The target is a mean nearest-neighbour distance of 2.4973 Å for CaHf2W2S6 (P4/mmm), within 0.0030 Å, and the setting to find is the pressure. The runs used CHGNet 0.3.0 in the chgnet package. Runs are possible only at 0, 5, 10 and 15 GPa.

I started at 0 GPa, which gives 2.5215 Å.

The value so far is too high. Since pressure usually brings the atoms closer together, the next run was 5 GPa, which gave 2.4976 Å.

That is within the tolerance of the target, so the search ends here.